At what biaxial strain in the (001) plane does LaS (rock salt) reach an electron mean free path at 300 K of 7.3 nm, to within 0.1 nm? Calculations with r2SCAN in the unnamed plane-wave code answer this. Only the settings -2, -1, 0, +1 and +2 % are available for runs.

Starting at 0 %, the result is 6.5 nm. That is too low, and a single run does not show which way to go, so a second run is made at -2 %. It gives 7.3 nm. That is within the tolerance, and the search is complete.